The aim was to find the biaxial strain in its plane that brings the electron affinity of PtS2 (single layer) to 4.785 eV, within a tolerance of 0.010 eV, on the basis of rSCAN calculations carried out in GPAW 26.7.0. Runs can be carried out only at 0, +1.2, +2.4 and +4.8 %, with no intermediate settings.

The search starts at +2.4 % with a result of 4.845 eV.

With the value above the target and only one point available, we added a run at 0 %, which yields 4.710 eV.

From a straight line through the last two points, the target should lie at roughly +1.3 %. The run at +1.2 %, the nearest setting available, yields 4.780 eV.

The value is within the tolerance, which ends the search.